I search 13 crystals that contain carbon for a density of states near the Fermi level of 0.706 states/eV per atom ± 0.020 states/eV per atom, calculating one candidate after another with LDA in SIESTA 5.4.2. All calculations start from structures relaxed with rev-vdW-DF2.

For guidance, here is the mean atomic mass of each candidate, known beforehand.

```
candidate	structure	mean atomic mass (u)
B2TeC	R3m	40
Ti2Si3Sn2C3	R3m	45
Si3PbC6	R3m	36
Si3Ge2Sn2C3	R3m	50
Si4GeSnC4	R3m	35
MgTl2C2	P-3m1	91
Tl2HgC2	P-3m1	127
Tl2PbC2	P-3m1	128
HfSi4SnC4	R3m	46
GeAs2CS5	P3m1	44
Pt2Si3Sn2C3	R3m	75
Si3Sn2Pb2C3	P3m1	77
TiSi2SnC2	P3m1	41
```

Within crystals that contain carbon, earlier results link a higher mean atomic mass to a higher density of states near the Fermi level in most cases. I let this steer the search.

1. The first candidate is HfSi4SnC4, and its density of states near the Fermi level comes out as 0.267 states/eV per atom.
2. Below the target, so the next candidate should have a higher mean atomic mass. Tl2PbC2, at 128 u, gives 0.692 states/eV per atom.

The result is close enough to 0.706 states/eV per atom. I take this crystal as the answer.